This search goes through 15 crystals that contain lanthanum to find a mean nearest-neighbour distance of 2.43 Å, within 0.05 Å. One candidate is calculated at a time, using PET-OMat-S in UPET.

The table below gives the mean atomic mass of each candidate, known in advance.

```
candidate       structure  mean atomic mass (u)
LaInCu2           Heusler                  95.2
LaTiO3               Pnma                  47.0
LaPt2         cubic Laves                 176.4
La2VAlO6           P4/mmm                  45.2
La12AlGaAs2        I4/mmm                 119.6
LaScO3              P-6m2                  46.4
La3Ta2N3O4          I-4m2                  73.7
La2ScAlO6            I4/m                  44.6
La2AlFeO6           Fm-3m                  45.7
LaVZn2             P4/mmm                  80.2
LaMn2Ir2As12         C2/m                  90.1
LaSbTe             P4/nmm                 129.4
La2InAu2Ge           P3m1                 143.2
La3YTi4O12          Im-3m                  44.5
LaSb            rock salt                 130.3
```

The search relies on a trend seen in earlier results for crystals that contain lanthanum. Those with a higher mean atomic mass mostly have a larger mean nearest-neighbour distance.

The first candidate is LaInCu2. Its mean nearest-neighbour distance comes out as 2.97 Å. Too high. The search moves to a lower mean atomic mass and takes LaScO3 (46.4 u). Its result is 2.23 Å. A straight line through the last two results puts the target at a mean atomic mass of about 59.6 u. Of the remaining candidates, LaTiO3 comes nearest, with 47.0 u, and gives 2.12 Å. The value for LaTiO3 moved the wrong way. The rule of thumb based on the mean atomic mass is only a guide, and the search continues. Since the value is too low, La3Ta2N3O4 is chosen next for its higher mean atomic mass, 73.7 u. It gives 2.18 Å. That is too low, so the next candidate has a higher mean atomic mass: LaMn2Ir2As12, with 90.1 u. It gives 2.44 Å. That matches the target of 2.43 Å, so this is the crystal sought. The search stops here.